**Adjusting the biaxial strain in the (001) plane to reach a target in-plane stress in SiO2 (C222_1)**

Here we search for the biaxial strain in the (001) plane that gives SiO2 (C222_1) an in-plane stress of -0.30 GPa, to within 0.06 GPa. The calculations are done with PBEsol, using the unnamed plane-wave code. Before we look for an answer, keep in mind that calculations can only be run at a fixed set of settings, namely -1, -0.5, +0.5 and +1 %.

To start, we run the calculation at -1 %. It gives -0.59 GPa. The value so far is too low. We know that more stretching needs more tensile stress, so the next setting should lie on the side this points to. We try +0.5 %, which gives 0.30 GPa. A linear estimate from the last two runs puts the target at about -0.51 %. The nearest setting we can use is -0.5 %, which gives -0.30 GPa. Because this is within the tolerance, the search is finished after three runs.